For ZrHfTiN3 (P3m1), the aim is to find the thickness of a film with (11-20) faces at which the work function comes to 3.153 eV within 0.003 eV. Calculations with r2SCAN, carried out in VASP, settle the matter. Runs are possible at no settings other than 4.7, 6.3, 7.8 and 9.4 Å, so the question can be answered only to within the spacing of this set.

A first calculation at 7.8 Å yields 3.120 eV.

The value so far lies below the target, but one run alone does not reveal the direction in which to move, so a second is made at 9.4 Å, giving 2.938 eV.

As the result has moved away from the target, the search turns back to 4.7 Å, on the other side, where the result is 3.153 eV.

That is close enough to 3.153 eV, so no further run is needed.